Crystals that contain potassium: finding a crystal by its minimum direct gap

Among 14 crystals that contain potassium, find one with a minimum direct gap of 1.659 eV to within 0.400 eV. Each candidate needs its own GLLB-SC calculation in GPAW 26.7.0. Before these calculations, each crystal structure had been relaxed with r2SCAN.

The mean atomic mass is already known for every candidate. It is listed below.

```
candidate	structure	mean atomic mass (u)
K2PbF6	Fm-3m	44
KSn2Br5	I4/mcm	85
K2SiF6	Fm-3m	24
K3Cu3As2	R-3m	57
K3Sb	P6_3/mmc	60
Rb2KAsF6	Fm-3m	40
K3Bi	Fm-3m	82
K3AuO	Pm-3m	66
KAs4BrO6	P6/mmm	43
K2SnF6	Fm-3m	35
KInS2	R-3m	55
K3InF6	Fm-3m	35
K2GeF6	Fm-3m	29
Rb2KScF6	Fm-3m	37
```

Earlier work on crystals that contain potassium helps here. In those crystals, the minimum direct gap mostly falls as the mean atomic mass rises. So we pick candidates accordingly.

We begin with K2PbF6. It gives 6.509 eV. Too high. The next candidate should have a higher mean atomic mass. We take K3AuO (66 u), which gives 3.033 eV. A straight line through the last two results puts the target at a mean atomic mass of about 75 u. Of the candidates left, K3Bi comes nearest, at 82 u, and it gave 1.856 eV. This crystal meets the target of 1.659 eV. The search is complete.